# Using the strain along [001] under uniaxial stress to bring the volume per atom of TaNbCo4 (F-43m) to a chosen value

We wanted to find the strain along [001] under uniaxial stress at which TaNbCo4 (F-43m) had a volume per atom of 12.179 Å³, give or take 0.007 Å³. For that we ran PBEsol in VASP 6.6.1. Only the settings -1, 0, +1 and +2 % are admissible for the calculations.

Our first try was at +2 %, which came out at 12.270 Å³. At this point the value was too high. We knew that stretching a crystal usually gives it more volume, so we moved to +1 %, which gave 12.224 Å³. Joining the last two results with a straight line pointed to about 0.0 % for the target. The run at 0 %, the nearest available setting, gave 12.178 Å³. This result was close enough to the target of 12.179 Å³, and the search ended after three runs.